The task is to find the biaxial strain in the (001) plane at which Zn2CdO3 (Cmc2_1) has a strain normal to the plane of −2.1 %, to within 0.2 %. The calculations use PBE in VASP. The calculations can be set up for the following settings and no others: -2, -1, +1 and +2 %.

A first run at −2 % returns 2.0 %. It is known that a crystal that is stretched in a plane usually gets thinner across it. The value so far is too high, so the next run uses +1 %, with a result of −1.0 %.

A straight line through the last two points hits the target at about +2.1 %. At +2 %, the closest available, we obtain −2.1 %. The value is close enough to the target, so the search ends after three runs.